For FeB4 (Pnnm), the pressure is varied until the calculated volume per atom equals 7.19 Å³ within 0.01 Å³. All runs use RPBE in Quantum ESPRESSO. Calculations are available only at the settings 0, 2.5, 5, 7.5 and 10 GPa.

The initial run is made at 7.5 GPa and gives 7.05 Å³. The value so far is too low. Since pressure lowers the volume per atom, the next run used 2.5 GPa, which gave 7.18 Å³. That result is within the tolerance, and the search is complete after two runs.